Selecting from crystals of two elements by maximum zone-centre phonon frequency without LO shift

One candidate at a time, the maximum zone-centre phonon frequency without LO shift of 14 crystals of two elements is calculated with PW91 in Quantum ESPRESSO until one lies within 10.0 cm⁻¹ of 457.5 cm⁻¹.

From earlier calculations, the mean nearest-neighbour distances of the candidates are as follows.

\begin{tabular}{lr}
\hline
candidate & mean nearest-neighbour distance (Å) \\
\hline
CdSe (wurtzite) & 2.675 \\
LiAg (CsCl type) & 2.747 \\
SrTl (CsCl type) & 3.547 \\
TiIn (P4/mmm) & 2.999 \\
CaCd (CsCl type) & 3.320 \\
InN (rock salt) & 2.349 \\
YAs (rock salt) & 2.911 \\
ScAg (CsCl type) & 2.971 \\
PtS (P4\_2/mmc) & 2.335 \\
ScRu (CsCl type) & 2.779 \\
MgAg (CsCl type) & 2.884 \\
WSi2 (I4/mmm) & 2.614 \\
HfC (zinc blende) & 2.191 \\
TiN (rock salt) & 2.123 \\
\hline
\end{tabular}

For crystals of two elements, earlier results point to a link: a larger mean nearest-neighbour distance usually comes with a lower maximum zone-centre phonon frequency without LO shift. The search uses this as a guide.

For YAs, the first candidate, the maximum zone-centre phonon frequency without LO shift comes out as 177.8 cm⁻¹. Since the result is below the target, the next candidate has a smaller mean nearest-neighbour distance. The choice is TiN (2.123 Å), which gives 505.5 cm⁻¹. Drawing a straight line through the two latest results gives a mean nearest-neighbour distance of about 2.238 Å. Among the remaining crystals, HfC (2.191 Å) is nearest, with a result of 541.9 cm⁻¹. Against the rule of thumb, HfC takes the result further from the target. The mean nearest-neighbour distance alone does not decide, and the search goes on. Since the result is above the target, the next candidate has a larger mean nearest-neighbour distance. The choice is InN (2.349 Å), which gives 247.2 cm⁻¹. According to a straight line through the last two points, a mean nearest-neighbour distance of about 2.236 Å should meet the target. The closest remaining choice, PtS at 2.335 Å, gives 455.4 cm⁻¹. Thus the crystal being looked for is found after five runs.